# Looking through crystals that contain lithium for the right maximum atomic spin moment

In this example we search 11 crystals that contain lithium for one with a maximum atomic spin moment of 1.4 μB, within 0.1 μB. Each candidate's maximum atomic spin moment is calculated in turn with PBEsol in GPAW. Here is the density of states near the Fermi level of each candidate, as found in earlier calculations.

\begin{tabular}{lrr}
\hline
candidate & structure & DOS within 0.2 eV of the Fermi level (states/eV per atom) \\
\hline
LiCo4Bi2P & P4/mmm & 1.1 \\
Li2VSe2 & Fmm2 & 0.5 \\
LiMnAgS2 & I-4m2 & 0.3 \\
Li7Mo & Fm-3m & 0.5 \\
LiFeSe2 & P6\_3mc & 0.9 \\
NaLiFe2Sb2 & P4mm & 0.5 \\
Li2VSe2 & P-4m2 & 0.5 \\
LiFeSe2 & R-3m & 0.9 \\
LiTlCo2 & P6\_3/mmc & 1.1 \\
Li6CoPb2 & P-62m & 0.7 \\
LiTlFe2 & P6\_3/mmc & 0.9 \\
\hline
\end{tabular}

Among crystals that contain lithium, a higher density of states near the Fermi level has mostly gone with a smaller maximum atomic spin moment in earlier results, and this helps us decide what to try next.

1. The first candidate is LiCo4Bi2P. Its maximum atomic spin moment comes out as 0.2 μB.
2. That is too low, so we pick a crystal with a lower density of states near the Fermi level: LiFeSe2 (P6_3mc), whose density of states near the Fermi level is 0.9 states/eV per atom. It gives 0.9 μB.
3. Since the value is too low, we look for a lower density of states near the Fermi level. Li6CoPb2 has 0.7 states/eV per atom, and its result is 1.4 μB.

The result is near enough to 1.4 μB, and this crystal is the one we wanted.